We want to find the biaxial strain in the (001) plane at which the in-plane stress of Au4PbBi (F-43m) reaches 0.67 GPa, within 0.08 GPa. To answer this, we run MACE-MPA-0 calculations in MACE 0.3.16. For this question, results are available only for -1.6, -0.8, +0.8 and +1.6 %.

At +0.8 %, the first calculation yields 0.36 GPa. The result is too low. Physics helps with the next choice here: more stretching needs more tensile stress. Following this, we move to +1.6 %, which gives 0.69 GPa. This is within the tolerance, so the search ends here. By interpolation between the runs, the exact value 0.67 GPa corresponds to about +1.552 %.